Selection of a crystal of prescribed density from crystals with the cubic perovskite structure that contain oxygen

Which of 15 crystals with the cubic perovskite structure that contain oxygen has a density of 6.5 g/cm³ (tolerance 0.1 g/cm³)? Candidates are evaluated sequentially with CHGNet 0.3.0 in the chgnet package.

The candidates and their known mean atomic mass:

```
candidate  mean atomic mass (u)
LaMnO3                    48.37
MgSnO3                    38.20
YTiO3                     36.95
SrFeO3                    38.29
BaPbO3                    78.51
CaSnO3                    41.36
SrHfO3                    62.82
BaMoO3                    56.26
TaAgO3                    67.36
SrRuO3                    47.34
MgVO3                     24.65
SrTiO3                    36.70
CaVO3                     27.80
BaTiO3                    46.64
SrVO3                     37.31
```

The selection is guided by earlier results for crystals with the cubic perovskite structure that contain oxygen: in these, mean atomic mass and density mostly increase together. Starting with BaPbO3, the density is 7.8 g/cm³. This is above the target, so the next candidate has a lower mean atomic mass: SrHfO3, with a mean atomic mass of 62.82 u. It gives 7.3 g/cm³. Assuming a straight line through the last two results, the target lies at a mean atomic mass of about 37.72 u. SrVO3 (37.31 u) is closest and yields 5.2 g/cm³. A straight line through the last two results places the target at a mean atomic mass of about 53.10 u. The closest remaining candidate is BaMoO3 (56.26 u), which gives 6.5 g/cm³. This crystal is therefore identified as the one sought, and no further candidates are examined.